The question is which pressure gives ZnTe (zinc blende) a maximum zone-centre phonon frequency without LO shift of 191.4 cm⁻¹, within 0.6 cm⁻¹. It is answered by calculations with PBEsol, carried out in VASP. Calculations are available only at the following settings: 0, 0.5, 1, 1.5 and 2 GPa.

Starting at 2 GPa, the result is 194.1 cm⁻¹.

The search proceeds to 1 GPa and obtains 188.6 cm⁻¹. This follows from the first run, made at the edge of the range, having returned too high a value, which left only one side to explore.

The last two runs, joined by a straight line, point to about 1.51 GPa. The nearest setting that can be used is 1.5 GPa, giving 191.4 cm⁻¹.

As this falls within the tolerance, the search is complete.

The following table gives each of these runs in turn, in the order in which they were carried out.

\begin{tabular}{lr}
\hline
pressure (GPa) & max. phonon at Γ, no LO shift (cm⁻¹) \\
\hline
2 & 194.1 \\
1 & 188.6 \\
1.5 & 191.4 \\
\hline
\end{tabular}